We searched for the strain along [100] under uniaxial stress that brought the uniaxial stress of SiPb2 (Imm2) to 0.716 GPa, to within 0.060 GPa, using r2SCAN calculations in VASP. Only a fixed set of settings was available for the simulations: -1.5, -0.75, +0.75 and +1.5 %.

Starting at +0.75 %, the calculation returned 0.338 GPa. The value so far was too low. Since more stretching needs more tensile stress, the next run used +1.5 %, which gave 0.687 GPa. That settled it. The result lay within the tolerance, and two runs had been enough.